The question is at which biaxial strain in the (100) plane the band gap of ScBN2 (Cm) reaches 0.61 eV, within 0.02 eV. I answered it with PBE calculations in SIESTA. Before these calculations, the structures had been relaxed with PBEsol, which is another method. The calculations can only be done at 0, +0.8, +1.6 and +2.4 %. Any answer has to come from that set.

First run: 0 %, giving 0.21 eV. That first value was too low, and because it came from the setting at the edge of the range, there's just one direction left to try. +1.6 % came next and gave 0.50 eV. From the last two runs, a linear estimate gives about +2.21 %. The next run is at +2.4 %, the closest setting available, and it gives 0.62 eV. That's within the tolerance, so the search is done.

The table below gathers every run from the steps above, in chronological order.

```
strain (%),band gap (eV)
0,0.21
1.6,0.50
2.4,0.62
```